This section determines, by calculation with PBE+D3(BJ) in Quantum ESPRESSO, the share of In replaced by Al that gives GaIn2Se2S (Cm) a formation energy of -0.660 eV/atom to within 0.008 eV/atom. At settings other than 0, 25, 50, 75 and 100 %, no runs could be done.

Starting at 0 %, one obtains -0.530 eV/atom. The value from the first run is too high, and that run used the extreme setting. Accordingly, the search continues on the one remaining side with 25 %, which gives -0.578 eV/atom.

Drawing a straight line through the two most recent results gives an estimate of about 68 %. At the nearest available setting, 75 %, the value is -0.656 eV/atom. This result is close enough to the target of -0.660 eV/atom, so the search stops here, after three runs in total.